Here is the search for an ionisation energy of 5.04 eV, within 0.20 eV, among 15 films that contain germanium. The ionisation energy was calculated for one candidate at a time, with PBE in VASP.

Here are the mean nearest-neighbour distances of the candidates, as known from previous calculations:

\begin{tabular}{lrrr}
\hline
candidate & crystal structure & film & mean nearest-neighbour distance (Å) \\
\hline
GeSnTeSe(11-20) & R3m & 8.5 Å & 2.72 \\
Si2GeN4(010) & P2\_1/m & 7.5 Å & 1.72 \\
CuAgGeSe3(010) & Cm & 4.1 Å & 2.38 \\
ScAuGe(110) & half-Heusler & 4.4 Å & 2.66 \\
GeSnN2(010) & Ima2 & 11.7 Å & 1.94 \\
SiGeO4(110) & C222\_1 & 15.2 Å & 1.65 \\
GeSnO4(010) & P2\_1/c & 4.7 Å & 1.89 \\
MgGeP2(110) & I-42d & 4.1 Å & 2.30 \\
Ge2SiN4(010) & P2\_1/m & 4.6 Å & 1.74 \\
TiGeO4(100) & Cmmm & 13.0 Å & 1.87 \\
Si2Ge3O10(001) & – & 7 Å, Si at the surface & 1.77 \\
ZnGeN2(100) & Pna2\_1 & 8.3 Å & 1.85 \\
CdGe2Te3(11-20) & – & 13 Å, Cd at the surface & 2.80 \\
Ge2Sn2Te3Se(010) & Cm & 6.5 Å & 2.73 \\
Ge2PbTe3(11-20) & – & 13 Å, Pb at the surface & 2.91 \\
\hline
\end{tabular}

Past results for films that contain germanium show the mean nearest-neighbour distance and ionisation energy moving in opposite directions for the most part, with a larger mean nearest-neighbour distance generally meaning a lower ionisation energy. That shaped the order of the search.

The search began with TiGeO4(100), giving 7.60 eV. That is too high, so the next candidate had a larger mean nearest-neighbour distance: ScAuGe(110), at 2.66 Å. It gave 4.16 eV. A straight line through the last two results puts the target at a mean nearest-neighbour distance of about 2.46 Å. Of those left, CuAgGeSe3(010) comes nearest with 2.38 Å, and it gave 4.99 eV. This crystal fits the target, so no further candidates needed checking.